Question: which of 11 crystals with the fluorite structure has a lattice parameter a of 5.9915 Å, within 0.0700 Å? The lattice parameter a is calculated with PBE in VASP 6.6.1, one candidate at a time.

Already known for all candidates is the mean atomic mass:

```
candidate,mean atomic mass (u)
AsTe2,110.04
PtS2,86.40
CdH2,38.14
VCd2,91.92
MoAs2,81.93
SiTe2,94.43
CsBr2,97.57
BiP2,90.31
ZrB2,37.61
NbTe2,116.04
MgB2,15.31
```

The choice is guided by earlier results for crystals with the fluorite structure: a higher mean atomic mass has mostly come with a larger lattice parameter a. The search starts with AsTe2, which gives 7.1008 Å. This is too high. The next candidate should have a lower mean atomic mass. PtS2, at 86.40 u, gives 5.9676 Å. This is the crystal that was wanted, and the search ends.